At which thickness of a film with (11-20) faces does the band gap of Cd3HgTe3Se (R3m) come to 1.421 eV, within 0.040 eV? This is found out here by a series of calculations with PBE, carried out in SIESTA. Before these calculations, the crystal structures had been relaxed with PBEsol. It should be kept in mind that runs are possible at 4.5, 6.8, 9.1 and 11.3 Å and at no other settings.

To begin with, a calculation is made at 11.3 Å. It gives 1.230 eV. The search was started at an extreme setting, and the result came out too low. Only one direction is left open. With 9.1 Å, the next run yields 1.413 eV. The result is close enough to the target, 1.421 eV, and no further runs are needed. In total, two runs were made.